**A search of crystals of three elements for a specified c-axis phonon-limited resistivity at 300 K**

From 12 crystals of three elements, a crystal is to be identified whose c-axis phonon-limited resistivity at 300 K is 42.90 μΩ cm, within 2.00 μΩ cm. The c-axis phonon-limited resistivity at 300 K is obtained one candidate at a time from PBEsol calculations in the unnamed plane-wave code.

Earlier calculations give the following values of Drude plasma energy for the candidates.

| candidate | structure | Drude plasma energy (eV) |
|---|---|---|
| Zr2PdSb3 | P-4m2 | 3.750 |
| Ta2WMo3 | P4/mmm | 7.245 |
| Ta2CuRu | I4/mmm | 5.722 |
| ZrCo2Si2 | I4/mmm | 4.403 |
| VMoN | I4_1md | 3.541 |
| ScIrSi3 | I4mm | 3.890 |
| TaVC2 | R3m | 4.225 |
| Al3NiRu2 | P4/mmm | 5.392 |
| Zn2InN | R-3m | 5.185 |
| TiAgIr2 | P4/mmm | 4.314 |
| ZrHfC | R3m | 3.956 |
| ZrNbC2 | R-3m | 5.551 |

The choice is guided by earlier results for crystals of three elements: where the Drude plasma energy is higher, the c-axis phonon-limited resistivity at 300 K mostly takes a smaller value. Starting with TaVC2, the calculated c-axis phonon-limited resistivity at 300 K is 40.34 μΩ cm. The result lies below the target. The next choice is therefore ZrHfC, whose Drude plasma energy of 3.956 eV is lower. Its result is 33.13 μΩ cm. The rule of thumb fails for ZrHfC, whose result moved away from the target. The Drude plasma energy is thus not decisive on its own, and further candidates are calculated. Since the value is too low, a candidate with a lower Drude plasma energy is chosen, namely Zr2PdSb3 (3.750 eV). The calculation gives 184.98 μΩ cm. Since the value is too high, a candidate with a higher Drude plasma energy is chosen, namely ScIrSi3 (3.890 eV). The calculation gives 43.24 μΩ cm. As this agrees with the target value of 42.90 μΩ cm within the tolerance, this crystal is the one sought.